For SiC (P6_3mc), the biaxial strain in the (0001) plane was sought at which the calculated maximum zone-centre phonon frequency without LO shift equals 888.76 cm⁻¹ within 1.00 cm⁻¹. All runs used PBE in Quantum ESPRESSO 7.5. Runs are restricted to -1, 0, +1 and +2 %.

The search begins at +2 %, where the result is 880.71 cm⁻¹. The first run was made at one end of the available range, and its result was too low. Only settings on one side of it therefore remain, and the next run uses +1 %, which gives 889.05 cm⁻¹.

The result meets the target of 888.76 cm⁻¹ within the tolerance, which ends the search. By interpolation, the setting that gives exactly 888.76 cm⁻¹ is close to +1.03 %.